Searching films with (11-20) faces for a target electron affinity

The aim is an electron affinity of 4.6 eV (within 0.1 eV) among 11 films with (11-20) faces. PBE calculations in SIESTA treat one candidate at a time. Geometry relaxation had been carried out with PBEsol before these calculations.

From earlier calculations, the band gap of every candidate is already known and is given in the following table.

```json
[
  {"candidate": "In3Sb2As(11-20)", "crystal structure": "P3m1", "film": "4.5 Å", "band gap (eV)": 1.333},
  {"candidate": "AlGa3AsP3(11-20)", "crystal structure": "R3m", "film": "9.7 Å", "band gap (eV)": 0.875},
  {"candidate": "LuCuS2(11-20)", "crystal structure": "P3m1", "film": "3.8 Å", "band gap (eV)": 2.175},
  {"candidate": "La3YO6(11-20)", "crystal structure": "P3m1", "film": "3.8 Å", "band gap (eV)": 3.230},
  {"candidate": "Cd5TeSeS3(11-20)", "crystal structure": "R3m", "film": "4.2 Å", "band gap (eV)": 2.347},
  {"candidate": "MgAlInO4(11-20)", "crystal structure": "R3m", "film": "4.9 Å", "band gap (eV)": 1.735},
  {"candidate": "AlGaInAs3(11-20)", "crystal structure": "P3m1", "film": "6.2 Å", "band gap (eV)": 0.374},
  {"candidate": "Cd3HgTe3Se(11-20)", "crystal structure": "R3m", "film": "6.8 Å", "band gap (eV)": 1.534},
  {"candidate": "AlCuTe2(11-20)", "crystal structure": "P3m1", "film": "4.2 Å", "band gap (eV)": 1.884},
  {"candidate": "InN(11-20)", "crystal structure": "wurtzite", "film": "7.1 Å", "band gap (eV)": 0.648},
  {"candidate": "AlGa2Sb2P(11-20)", "crystal structure": "P3m1", "film": "4.2 Å", "band gap (eV)": 1.515}
]
```

Within films with (11-20) faces, previous results link a larger band gap mostly to a smaller electron affinity. The next candidate is chosen with this in mind. The first candidate, AlGa3AsP3(11-20), gives an electron affinity of 4.3 eV. A smaller band gap is needed, and InN(11-20) (0.648 eV) is calculated next, returning 4.6 eV. With a result of 4.6 eV, InN(11-20) reaches the target of 4.6 eV in two runs.